For Mn4TeSe3 (Pmm2), the strain along [100] under uniaxial stress that gives a volume per atom of 20.96 Å³, within 0.01 Å³, is sought with MACE-MPA-0 calculations in MACE 0.3.16. Available settings for runs: -3.6, -2.4, -1.2 and 0 %, and none in between.

The first run, at −2.4 %, gives 20.77 Å³. Because stretching a crystal usually gives it more volume, a value that is too low points to −1.2 %. That setting gives 20.87 Å³. A linear estimate from the last two runs puts the target near −0.1 %. The closest setting, 0 %, yields 20.97 Å³. The result lies within tolerance, and the search is complete after three runs.